**Finding a crystal with a chosen minimum direct gap among crystals of space group Fm-3m that contain oxygen**

This search covers 12 crystals of space group Fm-3m that contain oxygen. The goal is a minimum direct gap of 2.53 eV, within 0.10 eV. Candidates are calculated one at a time with WC in GPAW. The structures used here come from an earlier relaxation with r2SCAN.

Each candidate comes with a known mean atomic mass. Here are the values.

| candidate | mean atomic mass (u) |
|---|---|
| Ba2YTaO6 | 64 |
| K2NbVO6 | 32 |
| Ba2HfTiO6 | 60 |
| Ba2TaInO6 | 67 |
| Ba2ZrPbO6 | 67 |
| NbVAg2O6 | 46 |
| Ba2ZrSnO6 | 58 |
| Na2NbVO6 | 29 |
| Li2NbVO6 | 25 |
| Ba6GeO8 | 68 |
| TiGe2SnO6 | 41 |
| TiSnPb2O6 | 68 |

Earlier data on crystals of space group Fm-3m that contain oxygen help here. In these, the minimum direct gap is mostly larger where the mean atomic mass is higher. This tells us which candidate to try.

1. TiGe2SnO6 is calculated first. Its minimum direct gap is 1.81 eV.
2. Too low. We move to a higher mean atomic mass and choose NbVAg2O6 (46 u). The result is 0.35 eV.
3. Against the rule of thumb, NbVAg2O6 moved the result away from the target. So the mean atomic mass does not explain everything. The search continues. We are below the target. Next is TiSnPb2O6, with a higher mean atomic mass of 68 u. Its result is 2.53 eV.

The result is close enough to the target. This crystal is the answer.